## Among crystals of space group P4/mmm that contain silver: a crystal with a target elastic constant C13

For 14 crystals of space group P4/mmm that contain silver, an elastic constant C13 of 122.98 GPa is sought, within 6.00 GPa. One candidate at a time is calculated, using PBEsol in the unnamed plane-wave code. Values of formation energy from earlier calculations are available for all candidates. They are shown here.

```
candidate  formation energy (eV/atom)
CuAg2Rh                         0.217
Al3NiAg2                       -0.262
SrAl2Ag                        -0.106
AgAu2Sn                        -0.096
Co2AgMo                         0.423
Al5AgWMo                       -0.086
TiGa2Ag                        -0.334
Al3Ag                          -0.043
SrCd2Ag                        -0.163
Zn2CuAg                        -0.079
Ta2Al5Ag                       -0.103
ZnNiAg2                         0.017
SrIn2Ag                        -0.266
AgRu3                           0.362
```

Earlier results are available for crystals of space group P4/mmm that contain silver. They show that those with a higher formation energy mostly have a higher elastic constant C13, and the candidates are chosen accordingly. The first candidate is CuAg2Rh. Its elastic constant C13 comes out as 138.91 GPa. This is too high. So a crystal with a lower formation energy is taken next: ZnNiAg2, with 0.017 eV/atom. It gives 119.10 GPa. This crystal meets the requirement. The search is finished after two runs.